We look for the biaxial strain in the (0001) plane that brings the in-plane stress of MgBr2 (CdI2 type) to 0.79 GPa, within 0.08 GPa, using PET-OMat-S+D3(BJ) calculations in UPET. Runs are possible only at the following settings: -1, -0.5, +0.5 and +1 %.

A first run at -0.5 % yields -0.41 GPa. The result so far is too low. As more stretching needs more tensile stress, the search moves to +0.5 %, which yields 0.41 GPa. The last two runs give a linear estimate of about +0.96 %. At +1 %, the nearest available setting, the result is 0.77 GPa. This matches the target of 0.79 GPa within the tolerance, so the search ends after three runs.